Which of 11 crystals of space group P31m has a bulk modulus of 192.04 GPa, within 5.00 GPa? To find out, the bulk modulus is calculated for one candidate at a time with PBE in the unnamed plane-wave code.

Before the search begins, it helps to recall the volume per atom of each candidate, which earlier calculations have already provided. These values are given in the following table.

```
candidate      volume per atom (Å³)
Si2GePb3C6                   14.695
Al5GaAs3P3                   22.162
MgZn3Cd2Se3S3                24.241
Al5GaN6                      10.829
Ga6PN5                       13.025
Al3In3SbAs3P2                26.326
B6P5N                        10.677
Cd6Te2SeS3                   29.844
Mg3Zn3TeSe3S2                24.985
Ga6As3P2N                    20.362
Al3In3SbAs2P3                25.828
```

For crystals of space group P31m, earlier results suggest that the volume per atom and the bulk modulus tend to move in opposite directions: a larger volume per atom mostly comes with a lower bulk modulus. This guides the choice of candidates. The first candidate is Cd6Te2SeS3, and its bulk modulus comes out as 43.73 GPa. That result is too low, so a crystal with a smaller volume per atom comes next: Al5GaN6, whose volume per atom is 10.829 Å³. It gives 189.78 GPa. This crystal is therefore the one the search was looking for.